### A target maximum gap near the Fermi level among indium-doped crystals that contain silicon

Which of the 10 indium-doped crystals that contain silicon has a maximum gap near the Fermi level of 0.481 eV, within 0.100 eV, is found by calculating candidates in turn with r2SCAN in VASP.

Previous calculations provide the change in volume per atom of all candidates. They are collected in the following table.

```
candidate   crystal structure                      defect  change in volume (%)
ZnBeSi2As4                I-4  In-doped, cell of 32 atoms                  1.47
SiGe                    I-4m2  In-doped, cell of 30 atoms                  2.00
SiGe3O8                    P2  In-doped, cell of 24 atoms                  5.30
Mg2SiSnO6                  R3  In-doped, cell of 40 atoms                  4.73
SiGe3C4                 P-43m  In-doped, cell of 32 atoms                  3.13
ZnSiO3                    R-3  In-doped, cell of 40 atoms                  3.80
Si3Ge3N8                   C2  In-doped, cell of 28 atoms                  4.88
Si5GeN8                    Pm  In-doped, cell of 28 atoms                  4.87
Zn3Si2GeN6               P31m  In-doped, cell of 36 atoms                  2.69
Si3Ge                  Pmc2_1  In-doped, cell of 32 atoms                  1.43
```

In earlier results for indium-doped crystals that contain silicon, the change in volume per atom and the maximum gap near the Fermi level mostly rise together: a larger change in volume per atom, a larger maximum gap near the Fermi level. This trend guides the search among the candidates. In-doped Mg2SiSnO6 is calculated first and gives 3.909 eV. Too high, so a smaller change in volume per atom is chosen: In-doped Si3Ge, at 1.43 %. Result: 0.244 eV. The linear estimate from the last two results is a change in volume per atom of about 1.64 %. The closest remaining candidate is In-doped ZnBeSi2As4, at 1.47 %, which gives 1.448 eV. After three runs, the search stops here. The rule and the results so far place the change in volume per atom of the wanted crystal between 1.43 % and 1.47 %. No untried candidate has a change in volume per atom in that range. The closest value came from In-doped Si3Ge, with 0.244 eV.